For ZnS (zinc blende) I wanted the pressure at which the mean nearest-neighbour distance reaches 2.329 Å, within 0.003 Å. I searched for it with PBE calculations in VASP 6.6.1. The available settings are 0, 1.5, 3 and 6 GPa. No runs are possible between or beyond these values.

The first run, at 1.5 GPa, gave 2.342 Å. At this point the result was too high. It is known that pressure usually brings the atoms closer together, and that told me which side to search on. The next setting was 3 GPa, with a result of 2.327 Å. Since this lies within the tolerance, no further runs were needed. The search took two runs in total.